Choosing the biaxial strain in the (100) plane for TaWC2 (P4/mmm) to reach a set Fermi velocity

We want to find the biaxial strain in the (100) plane at which TaWC2 (P4/mmm) has a Fermi velocity of 8.4 ×10⁵ m/s, allowing a tolerance of 0.1 ×10⁵ m/s. The calculations use PBE in GPAW. The calculations are restricted to the following settings: 0, +1.2, +2.4 and +3.6 %.

A first calculation at +2.4 % gives a value of 7.7 ×10⁵ m/s. The first value is too low. A run at 0 % is needed to establish the direction, and it gives 8.4 ×10⁵ m/s. This is within the tolerance of the target, so the search ends here.